Matching the strain normal to the plane of ZnCuSe2 (R3m) to a target through the biaxial strain in the (0001) plane

Using VASP and PBE, we sought the biaxial strain in the (0001) plane at which the strain normal to the plane of ZnCuSe2 (R3m) comes to 0.79 %, with a tolerance of 0.20 %. The possible settings are -2, -1, +1 and +2 %, and no others.

The run at -2 % comes first and gives 1.76 %. Because a crystal that is stretched in a plane usually gets thinner across it, a result that is too high points to -1 %. That run gives 0.87 %. The result is within tolerance, which ends the search after two runs.